Target: a maximum zone-centre phonon frequency without LO shift of 874.69 cm⁻¹ ± 20.00 cm⁻¹, sought among 10 crystals of space group P4/mmm that contain oxygen. Each candidate is a separate SevenNet-l3i5 calculation in SevenNet. For each candidate, the bulk modulus is already known from earlier calculations and is given here.

| candidate | bulk modulus (GPa) |
|---|---|
| CaSn2PbO6 | 145.40 |
| Ba3CdP2O | 30.66 |
| Sr2RuPbO6 | 122.45 |
| LaFeSO2 | 105.47 |
| RbLiTa2O6 | 190.58 |
| BaSrPb2O6 | 106.65 |
| Ca2ZrSnO6 | 153.46 |
| Ba2HfMnO6 | 149.76 |
| TiCd2SiO6 | 207.87 |
| Ba2ScTaO6 | 140.67 |

The choice was guided by earlier results for crystals of space group P4/mmm that contain oxygen: where the bulk modulus is higher, the maximum zone-centre phonon frequency without LO shift is mostly higher as well. A first calculation for LaFeSO2 returns 462.70 cm⁻¹. As the result falls short of the target, the next candidate has a higher bulk modulus. TiCd2SiO6 (207.87 GPa) yields 872.25 cm⁻¹. This crystal is therefore the one sought, and the search ends here.